**The pressure at which Nb (bcc) reaches a given density**

We seek the pressure at which Nb (bcc) has a density of 9.50 g/cm³, to within 0.04 g/cm³, and determine it with LDA calculations in VASP 6.6.1. We are restricted to the settings 0, 5, 10, 15 and 20 GPa, since these are the only ones for which calculations can be run.

We begin at 0 GPa and obtain 8.88 g/cm³. It helps here to recall that pressure raises the density. The value obtained so far is too low, so the next run uses 5 GPa, on the side this indicates, and yields 9.10 g/cm³. A linear estimate from the last two runs places the target near 14.1 GPa. We take the nearest available setting, 15 GPa, and obtain 9.50 g/cm³. This lies within the tolerance of the target, so the search ends after three runs.